Using VASP 6.6.1 with PBE, a series of runs is made to locate the biaxial strain in the (100) plane at which the density of Sr2RuSnO6 (I4/m) matches 6.213 g/cm³ to within 0.007 g/cm³. Only the settings -1, -0.5, 0, +0.5 and +1 % are available for these runs.

The search begins at −1 %, where the value is 6.244 g/cm³. The value so far is too high. Since stretching a crystal usually lowers its density, the next setting lies on the side this indicates, and −0.5 % gives 6.210 g/cm³. This falls within tolerance, so the search is complete after two runs. Interpolation between the results puts the setting for exactly 6.213 g/cm³ at approximately −0.544 %.